# Crystals of space group P2_1/c: selection by band gap

Which of 13 crystals of space group P2_1/c has a band gap of 2.068 eV, within 0.100 eV? To answer this, the band gap is computed with LDA, using SIESTA 5.4.2, for one candidate at a time. The following table summarizes the mean nearest-neighbour distance of the candidates, as obtained in earlier calculations.

| candidate | mean nearest-neighbour distance (Å) |
|---|---|
| LiScTe4 | 2.821 |
| TiO2 | 1.907 |
| Sn2SeS | 2.692 |
| CoSb2 | 2.497 |
| ZnCdSe2O6 | 1.862 |
| ZrTiO4 | 1.955 |
| Sn3O4 | 2.085 |
| ZrSe2 | 2.656 |
| TaIrO4 | 1.999 |
| HfTaO4 | 2.013 |
| PdPtTe4 | 2.712 |
| HfO2 | 2.052 |
| IrAs2 | 2.436 |

For crystals of space group P2_1/c, earlier results show a general trend: where the mean nearest-neighbour distance is larger, the band gap is mostly smaller. This trend guides the choice.

1. For the first candidate, Sn3O4, the calculated band gap is 1.798 eV.
2. Because the last result is too low, the search moves to a crystal with a smaller mean nearest-neighbour distance, namely HfTaO4 (2.013 Å). The result is 0.000 eV.
3. Contrary to the rule of thumb, HfTaO4 gives a value further from the target. This shows that the mean nearest-neighbour distance does not decide the outcome alone, and the search goes on. Since the result is below the target, a crystal with a smaller mean nearest-neighbour distance is chosen next. This is ZnCdSe2O6, whose mean nearest-neighbour distance is 1.862 Å, and its result is 3.232 eV.
4. A straight line through the last two results places the target at a mean nearest-neighbour distance of about 1.916 Å. Of the remaining candidates, TiO2 comes nearest, with 1.907 Å, and it gives 2.107 eV.

Since this result is within the tolerance of the target value, the search among the candidates is complete.